# Picking from crystals of space group I4/mcm by density of states near the Fermi level

Candidates are 8 crystals of space group I4/mcm. Want density of states near the Fermi level at 0.31 states/eV per atom, within 0.02 states/eV per atom. optB86b-vdW in VASP, one at a time. Note on geometry. Relaxed earlier with PBEsol, a different method. Mean atomic mass for all candidates, known beforehand:

```
candidate,mean atomic mass (u)
Fe2B,40.83
LiSi2,21.04
CuSi2,39.91
NiSi2,38.29
Mn2B,40.23
MnSi2,37.04
AgSi2,54.68
FeSb2,99.79
```

We pick using a trend seen before in crystals of space group I4/mcm. Those with a higher mean atomic mass mostly have a higher density of states near the Fermi level. The trend is not assumed beyond crystals of space group I4/mcm.

Run 1 is FeSb2. Its density of states near the Fermi level comes out at 0.85 states/eV per atom.

The value is too high. With a lower mean atomic mass of 40.83 u, Fe2B is next and gives 0.84 states/eV per atom.

Over target, so lower mean atomic mass next. Candidate LiSi2, mean atomic mass 21.04 u. Result: 0.33 states/eV per atom.

That matches the target of 0.31 states/eV per atom. This is the crystal we looked for.